We searched for the pressure that brings the lattice parameter a of CuAg5As2S8 (C2) to 8.041 Å within 0.004 Å, calculating each setting with HSE06 in VASP. Calculations are available only at 0, 0.5, 1, 1.5 and 2 GPa, so the answer is limited to these settings.

The first run, at 0 GPa, gives 8.103 Å. The value so far is too high, and since pressure usually shortens the lattice parameters, the next run moved to 1 GPa, which gave 8.061 Å. A straight line through the last two runs reaches the target at about 1.48 GPa. The nearest available setting is 1.5 GPa, which gives 8.043 Å. This is within the tolerance, which ends the search after three runs.

All of these runs are collected in the following table in the order in which they were carried out.

| pressure (GPa) | a (Å) |
|---|---|
| 0 | 8.103 |
| 1 | 8.061 |
| 1.5 | 8.043 |